Problem: determine the thickness of a film with (110) faces that gives GaP (zinc blende) a minimum direct gap of 2.53 eV ± 0.02 eV. Method: HSE06@PBE, as run in GPAW. Structural relaxation preceded the calculations and was done with PBEsol. Runs can be carried out at 3.9, 7.7, 11.6 and 15.4 Å, and at no other setting.

At 11.6 Å, the starting point, the result is 2.44 eV. This is too low. One run does not show which direction to take, so a second run is made at 15.4 Å, giving 2.41 eV. The result moved in the wrong direction. A run at 7.7 Å, on the other side, gives 2.52 eV. This meets the target of 2.53 eV within the tolerance. The search is complete.